### A target band gap among crystals of space group Pmm2

Target: a band gap of 4.2 eV, within 0.2 eV, among 12 crystals of space group Pmm2. Each candidate is calculated with GLLB-SC in GPAW, one after the other. These calculations start from structures relaxed with another method, PBEsol.

For all candidates, the mean atomic mass is known beforehand:

| candidate | mean atomic mass (u) |
|---|---|
| Ga8SbAs6P | 72.50 |
| CaMgAsI | 66.55 |
| Ba2TiSnO6 | 53.72 |
| HfSnPb2O6 | 80.76 |
| Ga3As2P | 65.00 |
| ZrHf3O8 | 62.89 |
| Zn4TeSe2S | 72.39 |
| Cd3TeSeS | 95.98 |
| Be2Cd4Te5Se | 98.72 |
| Ca2Mg2As2IBr | 60.68 |
| Zn2BeHgTe2Se2 | 94.19 |
| BaSrZr2O6 | 50.34 |

Among crystals of space group Pmm2, a higher mean atomic mass mostly goes with a smaller band gap, according to earlier results. This guides the choice of candidates.

The search starts with ZrHf3O8, which gives 7.6 eV. The result is too high, so the next candidate has a higher mean atomic mass: Zn2BeHgTe2Se2, with 94.19 u. It gives 0.9 eV. A straight line through the last two results puts the target at a mean atomic mass of about 78.77 u. Of the remaining candidates, HfSnPb2O6 comes nearest, at 80.76 u, and gives 4.3 eV. The value meets the target 4.2 eV within the tolerance, so this crystal is the result of the search.